Identifying a crystal with a chosen formation energy among crystals that contain ruthenium

This search targets a formation energy of −0.4610 eV/atom, within 0.0300 eV/atom, among 10 crystals that contain ruthenium. Each candidate is calculated separately with r2SCAN in VASP.

Previous calculations provide the following values of mean nearest-neighbour distance for the candidates:

```
candidate   structure  mean nearest-neighbour distance (Å)
Ta4Ru3Os           C2                                 2.69
AlCu2Ru       Heusler                                 2.54
PtRuW2           Pmm2                                 2.73
TiRuPb2O6        I4/m                                 2.11
RhRu2            C2/m                                 2.63
Ru2Si            Pnma                                 2.45
Al4CoPtRu2     P4/mmm                                 2.54
LaYRu6B4       P6/mmm                                 2.33
TaRu3Si2       P4/mmm                                 2.54
TaNbRuC         P-6m2                                 2.32
```

Guided by earlier results for crystals that contain ruthenium, in which the formation energy is mostly higher where the mean nearest-neighbour distance is larger, the search proceeds accordingly. We start with RhRu2, which gives 0.0018 eV/atom. Since the value lies above the target, we choose Ru2Si, a crystal with a smaller mean nearest-neighbour distance (2.45 Å). It returns −0.3992 eV/atom. Too high: the next candidate needs a smaller mean nearest-neighbour distance. TaNbRuC, at 2.32 Å, yields −0.4566 eV/atom. No further candidates need to be examined, since this crystal meets the tolerance.